## Finding the biaxial strain in the (0001) plane that gives Sc4GeTe7 (P-3m1) a chosen band gap

In this search, the setting that changes is the biaxial strain in the (0001) plane, and the goal is a band gap of 0.31 eV for Sc4GeTe7 (P-3m1), within 0.01 eV. All runs use vdW-DF-cx in SIESTA. It helps to keep in mind that the calculations cover just -1.6, -0.8, 0, +0.8 and +1.6 %, and nothing beyond these settings.

A first calculation at 0 % yields 0.41 eV. The value is above the target, but from one run we cannot yet tell which way the setting should change. A second run at -0.8 % gives 0.38 eV. The last step went the right way but not far enough, so the next run is at -1.6 %, further on. It gives 0.32 eV. With this, the target of 0.31 eV is met within the tolerance, and no further runs are needed.